### Crystals of two elements screened by product of resistivity and mean free path

One candidate at a time, AM05 calculations in SIESTA 5.4.2 give the product of resistivity and mean free path of 8 crystals of two elements until one reaches 10.927 ×10⁻¹⁶ Ω m², within 0.200 ×10⁻¹⁶ Ω m².

Below, the Fermi velocity of each candidate, taken from earlier calculations.

```
candidate  structure  mean Fermi velocity (×10⁵ m/s)
YAu        CsCl type                             6.2
CuPt            R-3m                             7.7
ZrN        rock salt                            10.6
YCu        CsCl type                             5.9
MgAg       CsCl type                            13.0
AlCu            R-3m                             9.5
HfN        rock salt                            11.3
NbP          WC type                             3.2
```

For crystals of two elements, a higher Fermi velocity has mostly come with a smaller product of resistivity and mean free path in earlier results, and the choice uses this. The first candidate is HfN. Its product of resistivity and mean free path comes out as 6.504 ×10⁻¹⁶ Ω m². To bring the value up, the next candidate has a lower Fermi velocity: AlCu (9.5 ×10⁵ m/s). It returns 7.753 ×10⁻¹⁶ Ω m². A straight line through the last two results puts the target at a Fermi velocity of about 4.9 ×10⁵ m/s. Closest among those left is YCu (5.9 ×10⁵ m/s), which gives 10.958 ×10⁻¹⁶ Ω m². With this result, the crystal sought is identified.